Among 11 crystals of space group C2/c that contain oxygen, we look for one whose density equals 7.5 g/cm³ within 0.2 g/cm³. UPET 0.3.1 calculates the density at the PET-OMAD-S level for one candidate at a time.

The table below lists the known mean atomic mass of each candidate.

```
candidate  mean atomic mass (u)
NbAlO4                       31
Y2GeO5                       41
SbO2                         51
Ta2O5                        63
KNaTiO3                      26
YNbO4                        41
SbPO5                        33
VAg3O4                       55
Li2CO3                       12
ScTaO4                       48
CO2                          15
```

Within crystals of space group C2/c that contain oxygen, a higher mean atomic mass mostly means a higher density, as earlier results show. This trend steers the selection.

First, NbAlO4 yields 5.4 g/cm³.

Too low. The next choice is ScTaO4, with a higher mean atomic mass of 48 u, and it returns 7.4 g/cm³.

The result lies within the tolerance, so this is the crystal we look for, found after two runs.